Search among 16 crystals of space group R3m that contain sulfur for a band gap of 0.975 eV, within 0.070 eV. Each candidate is calculated separately with r2SCAN, using GPAW 26.7.0.

The following table lists the formation energy of each candidate, known from earlier calculations.

```
candidate,formation energy (eV/atom)
BeHgS2,-0.5977
ZnHgS2,-0.5913
ZnBeTeS,-0.6142
CdSnSeS,-0.5303
CaAlSbS,-1.1661
NbInCS,-0.2961
MgHgS2,-0.9543
CdPbTeS,-0.5312
CdSnTeS,-0.4044
HfSn3Se4S4,-0.7268
ZnPbTeS,-0.4905
SnPbSeS,-0.5345
Na2Li2SeS,-1.3023
CdGeTeS,-0.2960
CdHgTeS,-0.4376
Sn4Se3S5,-0.4800
```

For crystals of space group R3m that contain sulfur, earlier results indicate that the band gap is mostly smaller where the formation energy is higher. The choice of candidates follows this trend.

1. ZnBeTeS is calculated first and gives 1.378 eV.
2. To lower the result, Sn4Se3S5 is taken next, with a higher formation energy of −0.4800 eV/atom. It gives 0.965 eV.

The tolerance is met, and the search ends with this crystal.